We look for the strain along [1-100] under uniaxial stress at which the volume per atom of WN (WC type) reaches 10.386 Å³ within 0.004 Å³, and answer this with PET-OMat-S calculations in UPET. Only the settings -1, -0.5, 0, +0.5 and +1 % are open to calculation.

Our first run uses 0 % and returns 10.363 Å³. The current result is too low. It is known that stretching a crystal usually gives it more volume. The search accordingly steps to +1 %, where the value becomes 10.407 Å³. The last two runs, joined by a straight line, point to about +0.52 %. At +0.5 %, the nearest available setting, the result is 10.387 Å³. The value falls within the tolerance, and the search concludes here.